We want to know at what strain along [1-100] under uniaxial stress the volume per atom of LaYSc2O6 (P-6m2) comes to 14.22 Å³, give or take 0.01 Å³. To find out, we run PET-OMAD-S in UPET. Calculations are limited to this set: 0, +1, +2 and +3 %.

Our starting point is +3 %, with a result of 14.28 Å³.
The result so far is too high. Since stretching a crystal usually gives it more volume, the next run uses +2 %, which gives 14.25 Å³.
Fitting a straight line to the last two points gives about +1.0 %. The closest setting we can use is +1 %, with a result of 14.21 Å³.
That falls within the tolerance, so the search is finished.

To keep track of what was done, the runs are summarised here in the order they were made.

| strain (%) | volume per atom (Å³) |
|---|---|
| 3 | 14.28 |
| 2 | 14.25 |
| 1 | 14.21 |